Finding the biaxial strain in the (100) plane that gives Pb3TeSe2 (C2/c) a chosen band gap

The question now is at which biaxial strain in the (100) plane the band gap of Pb3TeSe2 (C2/c) reaches 0.74 eV, to within 0.02 eV. I answer it with HSE06@PBE calculations in GPAW 26.7.0. These values rest on structures that had already been relaxed, using PBE rather than the present method. Runs are possible at -2.4, -1.6, -0.8 and 0 %, and at no other settings.

To start, I take 0 % and get 0.86 eV. My first run used a setting at one end of the range, and the value came out too high. That leaves settings on one side only, so I try -0.8 % next, which gives 0.74 eV. That is within the tolerance, so I stop here.